# Finding the biaxial strain in the (100) plane at which CsRb (P4/mmm) reaches a target Fermi velocity

This part of the report searches for the biaxial strain in the (100) plane that gives CsRb (P4/mmm) a Fermi velocity of 4.557 ×10⁵ m/s, within 0.005 ×10⁵ m/s, based on calculations with LDA in FLEUR MaX-R8.1. These calculations start from crystal structures which had been relaxed with PBE beforehand. Only the settings 0, +1, +2 and +3 % were available for the runs.

At 0 %, the first calculation gives 4.520 ×10⁵ m/s. A value below the target was obtained in the first run, which used a setting at one end of the range. The search is therefore continued on the one remaining side, with +2 %. The result is 4.589 ×10⁵ m/s. The last two runs give a straight line that meets the target at roughly +1.1 %, and the run at the closest available setting, +1 %, gives 4.555 ×10⁵ m/s. This is close enough to the target of 4.557 ×10⁵ m/s, so the search ended after three runs.